The aim is to find, among 9 crystals that contain magnesium, one with a band gap of 4.9 eV, to within 0.2 eV. The band gap is calculated with PBEsol in GPAW, one candidate at a time. All structures were relaxed with PBE before these calculations.

The candidates are listed below with their mean atomic mass, which is already known.

| candidate | structure | mean atomic mass (u) |
|---|---|---|
| MgZnCd2Sn4O12 | R3 | 49.07 |
| Na2MgSnSe4 | C2/m | 63.11 |
| MgZn2CdSe4 | P-42m | 72.92 |
| RbNaMg2F6 | P4/mmm | 27.11 |
| MgZn2CdTe4 | P3m1 | 97.23 |
| Ba2Mg3Hf2Co2 | P2/m | 91.38 |
| Mg5ZnSe6 | R3 | 55.06 |
| Mg2ZrTiO6 | Amm2 | 28.37 |
| MgNb2O6 | P4_2/mnm | 34.01 |

The choice is guided by earlier results for crystals that contain magnesium: where the mean atomic mass is higher, the band gap is mostly smaller.

Starting with MgZnCd2Sn4O12, the calculated band gap is 1.3 eV.

That is too low. The next candidate has a lower mean atomic mass: RbNaMg2F6 (27.11 u), which gives 6.3 eV.

A straight line through the last two results puts the target at a mean atomic mass of about 33.26 u. Of those left, MgNb2O6 comes nearest (34.01 u) and gives 2.1 eV.

Drawing a straight line through the last two points gives a mean atomic mass of roughly 29.41 u. Nearest among the rest is Mg2ZrTiO6 (28.37 u), yielding 3.0 eV.

Search closed without a match. On the results so far and the rule guiding the search, the wanted crystal should have a mean atomic mass between 27.11 u and 28.37 u, but none of the untried candidates falls within that range. The nearest result was that of RbNaMg2F6, at 6.3 eV.